The task is to find, among 11 crystals of space group R3m, one with a band gap of 2.86 eV ± 0.05 eV. The candidates are calculated one after another with r2SCAN+D4 in VASP 6.6.1.

Earlier calculations give the following values of mean nearest-neighbour distance for the candidates.

```
candidate     mean nearest-neighbour distance (Å)
InBiS3                                     2.6609
GaTe                                       2.5476
InSbSe3                                    2.7594
Zn4CdSe2S3                                 2.3738
InBiSe3                                    2.7883
InBiTe3                                    3.0040
BiSbS3                                     2.7339
ZnCd2HgSe2S2                               2.4904
Al2Ga3N5                                   1.9090
Al2AsP                                     2.3848
InTe                                       2.8171
```

For crystals of space group R3m, earlier results suggest that a larger mean nearest-neighbour distance usually comes with a smaller band gap, so the choice follows that trend. We start with InBiSe3, which gives 1.07 eV. The result is below the target. The next candidate should have a smaller mean nearest-neighbour distance, and Al2Ga3N5 (mean nearest-neighbour distance 1.9090 Å) gives 2.85 eV. With a result this close to 2.86 eV, this crystal is the one looked for, and the search is complete.